Selection from crystals that contain titanium by density of states near the Fermi level

Among 13 crystals that contain titanium, a density of states near the Fermi level of 1.357 states/eV per atom (tolerance 0.040 states/eV per atom) is sought. Each candidate is calculated in turn with LDA (VWN) using FLEUR MaX-R8.1. Geometries were taken from a prior relaxation with PBE.

Each candidate's mean atomic mass is available in advance, as listed here.

\begin{tabular}{lrr}
\hline
candidate & structure & mean atomic mass (u) \\
\hline
TiVMn & Imma & 51.2 \\
TiW & P4/mmm & 115.9 \\
TiMoN & I4\_1md & 52.6 \\
TiAl2CoNi2 & P3m1 & 46.4 \\
TiAlCoMo & F-43m & 57.4 \\
TiTaCoRu & P4mm & 97.2 \\
HfTi2N3 & P-3m1 & 52.7 \\
TiCu2Ag & Heusler & 70.7 \\
Zr2TiTaSi4 & Pmm2 & 65.5 \\
TiNb3N4 & R-3m & 47.8 \\
Ti5Nb & Pmmm & 55.4 \\
ZrTiSi4 & F222 & 41.9 \\
Ti2Cu3RuW2 & I4mm & 94.4 \\
\hline
\end{tabular}

The choice follows a trend seen in earlier results for crystals that contain titanium: where the mean atomic mass is higher, the density of states near the Fermi level is mostly higher.

The search starts with TiAl2CoNi2, which gives 0.793 states/eV per atom. This is too low, so the next candidate has a higher mean atomic mass: TiCu2Ag, with 70.7 u. It gives 0.806 states/eV per atom. To bring the value up, TiTaCoRu is taken next, with a higher mean atomic mass of 97.2 u. It gives 1.084 states/eV per atom. Since the value is below the target, a candidate with a higher mean atomic mass follows: TiW, at 115.9 u. Result: 1.336 states/eV per atom. This is the crystal that was looked for, after four runs.